Screening crystals that contain lithium for their maximum zone-centre phonon frequency without LO shift

Among 10 crystals that contain lithium, which one has a maximum zone-centre phonon frequency without LO shift of 545.69 cm⁻¹ to within 20.00 cm⁻¹? We calculate the maximum zone-centre phonon frequency without LO shift with MACE-MPA-0 in MACE 0.3.16, taking one candidate at a time. Earlier calculations provide the mean nearest-neighbour distance of every candidate. These values are collected in the following table.

```
candidate,structure,mean nearest-neighbour distance (Å)
KLi2CuO2,I4mm,2.02
SrLi4CS,P-6m2,2.31
Li4MgRh2Pb,R3m,2.72
Li4SnO4,P-1,1.98
LiLaTi2O6,I-42m,2.06
Li2LaGa,Heusler,2.98
Li2MgPb,Heusler,2.97
SrLi2Nb2Se7,I4/mmm,2.62
RbLiNb2O6,R3,2.02
NaLi6BiO6,R-3m,2.05
```

The search is guided by a trend seen in earlier results for crystals that contain lithium, namely that those with a larger mean nearest-neighbour distance mostly have a lower maximum zone-centre phonon frequency without LO shift. The search opens with NaLi6BiO6, which gives 584.40 cm⁻¹. This is too high, so the next candidate should have a larger mean nearest-neighbour distance. We take LiLaTi2O6, with a mean nearest-neighbour distance of 2.06 Å, and obtain 808.48 cm⁻¹. With LiLaTi2O6 the value moves away from the target, which shows that the mean nearest-neighbour distance is not the only factor. We carry on with the search. Since the value is too high, we choose SrLi2Nb2Se7, which has a larger mean nearest-neighbour distance of 2.62 Å. The calculation yields 301.19 cm⁻¹. A straight line through the last two results puts the target at a mean nearest-neighbour distance of about 2.35 Å. Of the candidates left, SrLi4CS comes nearest, at 2.31 Å, and it gives 541.99 cm⁻¹. The result agrees with the target within the tolerance, so the search ends with this crystal.